The task is set for LuInCu2 (Heusler). At which shear strain between [110] and [001] does its Fermi velocity come to 7.137 ×10⁵ m/s, within 0.005 ×10⁵ m/s? Calculations with LDA in FLEUR are used to answer this. The crystal structures were relaxed beforehand with PBEsol. This is a different method. Only the settings 0, +0.75, +1.5 and +2.25 % are available for runs.

The first run is made at 0 %. It gives 7.238 ×10⁵ m/s. Too high a value was returned by the first run. That run had been made at an extreme setting. For this reason the remaining candidates all lie on one side, and +1.5 % is taken next. The result is 7.176 ×10⁵ m/s. A straight line through the last two runs reaches the target at about +2.44 %. The nearest available setting is +2.25 %. It gives 7.134 ×10⁵ m/s. This is within the tolerance, and the search ends.